## Matching a desired band gap within a set of crystals that contain nitrogen

We want to find, among 15 crystals that contain nitrogen, one whose band gap is 4.13 eV to within 0.20 eV. Each candidate is calculated in turn with HSE06 in VASP. All structures were first relaxed with PBE and then used as they were. The following table gives the known mean atomic mass for every candidate.

<table>
<tr><th>candidate</th><th>structure</th><th>mean atomic mass (u)</th></tr>
<tr><td>Y2GaInN4</td><td>Cm</td><td>52.30</td></tr>
<tr><td>YSc2InN4</td><td>Cmmm</td><td>43.71</td></tr>
<tr><td>ScAlInN3</td><td>P3m1</td><td>38.13</td></tr>
<tr><td>Ti3Sn3N8</td><td>P-6</td><td>43.70</td></tr>
<tr><td>ScAl2GaN4</td><td>Cm</td><td>28.08</td></tr>
<tr><td>Al2GaBN4</td><td>P3m1</td><td>23.82</td></tr>
<tr><td>GaAl3N4</td><td>P3m1</td><td>25.84</td></tr>
<tr><td>Hf2N2O</td><td>Imm2</td><td>80.20</td></tr>
<tr><td>Al2GaInN4</td><td>P-42m</td><td>36.82</td></tr>
<tr><td>Hf3Si3N8</td><td>R3</td><td>52.27</td></tr>
<tr><td>InAuIN</td><td>I2_12_12_1</td><td>113.17</td></tr>
<tr><td>CdSiN2</td><td>P-6m2</td><td>42.13</td></tr>
<tr><td>ScAlGaInN4</td><td>P1</td><td>39.06</td></tr>
<tr><td>Sc3AlGa2N6</td><td>P3m1</td><td>32.11</td></tr>
<tr><td>AlGa2As2N</td><td>P3m1</td><td>55.05</td></tr>
</table>

For crystals that contain nitrogen, a higher mean atomic mass mostly goes with a smaller band gap, as earlier results show. We use this to choose among the candidates.

The search opens with YSc2InN4, whose band gap is 1.85 eV. Being below the target, this points to a lower mean atomic mass, so we try Al2GaBN4 at 23.82 u. It yields 4.64 eV. Following a straight line through the previous two results leads to a mean atomic mass of about 27.46 u, so the next candidate is ScAl2GaN4, at 28.08 u. It gives 4.17 eV. This crystal is the one we were looking for, found after three runs.